We calculate the maximum zone-centre phonon frequency without LO shift of 10 crystals that contain yttrium one by one with PBEsol in GPAW 26.7.0 until one reaches 761.5 cm⁻¹ within 30.0 cm⁻¹. The following table shows the bulk modulus of each candidate, taken from earlier calculations.

| candidate | structure | bulk modulus (GPa) |
|---|---|---|
| YScIn2N4 | P2/m | 185.09 |
| Y2O3 | P-3m1 | 151.85 |
| YPtBi | half-Heusler | 98.98 |
| YB6 | Pm-3m | 177.88 |
| YNiBi | half-Heusler | 91.42 |
| YNbSN2 | P-6m2 | 158.71 |
| YAgSO | Pmm2 | 77.01 |
| LaYO3 | P3m1 | 133.14 |
| Y4As2Se3 | P-6m2 | 60.86 |
| YPb3 | Cu3Au type | 57.40 |

Earlier results for crystals that contain yttrium show that those with a higher bulk modulus mostly have a higher maximum zone-centre phonon frequency without LO shift. This guides the choice of candidates.

Our first calculation, for LaYO3, gives a maximum zone-centre phonon frequency without LO shift of 493.9 cm⁻¹.

Since the result is too low, the next candidate has a higher bulk modulus. We choose YNbSN2 (158.71 GPa) and obtain 796.2 cm⁻¹.

A linear estimate from the last two results places the target near a bulk modulus of 155.77 GPa. The nearest remaining candidate is Y2O3 (151.85 GPa), which yields 504.9 cm⁻¹.

None of the untried candidates has a bulk modulus between 151.85 GPa and 158.71 GPa, the range in which the results so far and the search rule place the wanted crystal. The search therefore ends after three runs without finding it. The closest value belongs to YNbSN2, at 796.2 cm⁻¹.